Which pressure brings the lattice parameter a of Bi5Sb3 (R3m) to 8.7813 Å, give or take 0.0080 Å? Runs with r2SCAN in the unnamed plane-wave code settle it. The available runs cover 0, 1.5, 3 and 4.5 GPa and nothing in between.

The first run, at 0 GPa, gives 8.9432 Å. So far the result is too high, and pressure usually shortens the lattice parameters. That points the search toward 1.5 GPa, where the value becomes 8.8900 Å. A linear estimate from the last two results points to about 4.6 GPa. We run the nearest available setting, 4.5 GPa, and get 8.7849 Å. The value meets the target of 8.7813 Å within the tolerance. The search is complete after three runs.